Among 11 crystals that contain molybdenum, which has a density of 16.0 g/cm³, within 0.4 g/cm³? We calculate the density for one candidate after another with PBEsol in GPAW 26.7.0. For all candidates, the mean atomic mass is available beforehand:

| candidate | structure | mean atomic mass (u) |
|---|---|---|
| WMo | Cmmm | 140 |
| Mo3Si | Pm-3n | 79 |
| MoP | WC type | 63 |
| MoTe2 | P6_3/mmc | 117 |
| Mo2C | P-3m1 | 68 |
| PtMo | WC type | 146 |
| TiMo | Cmmm | 72 |
| MoS2 | P-3m1 | 53 |
| MoSeS | P-3m1 | 69 |
| PtMo3 | Cu3Au type | 121 |
| IrMo3 | Pm-3n | 120 |

Earlier results for crystals that contain molybdenum show that those with a higher mean atomic mass mostly have a higher density. This guides the choice of the next candidate.

1. Start with Mo3Si. The result is 9.1 g/cm³.
2. The result is below target, so a higher mean atomic mass is called for. WMo has 140 u and comes out at 15.0 g/cm³.
3. The result falls short of the target. We therefore choose PtMo, whose mean atomic mass is higher (146 u), and obtain 16.2 g/cm³.

This is the required crystal. The search took three runs.